### Dependence of the effective electron mass of Mg2GeO4 (spinel) on share of Mg replaced by Zn

This section finds the share of Mg replaced by Zn giving Mg2GeO4 (spinel) an effective electron mass of 0.282 mₑ, within 0.005 mₑ, using PBEsol calculations in VASP. Calculations are available only at 0, 25, 50, 75 and 100 %.

A first calculation at 0 % gives 0.326 mₑ. Result of the first run, at an extreme setting: too high. Settings on one side are therefore excluded, and 50 % is run next. It gives 0.268 mₑ. The target lies between the results at 0 % and 50 %. The next run, at 25 %, gives 0.293 mₑ. Between 25 % and 50 %, which are neighbours in the set of settings, the result crosses 0.282 mₑ without coming within the tolerance. Closest: 25 %, 0.293 mₑ. Estimated position of 0.282 mₑ by linear interpolation: about 36 %.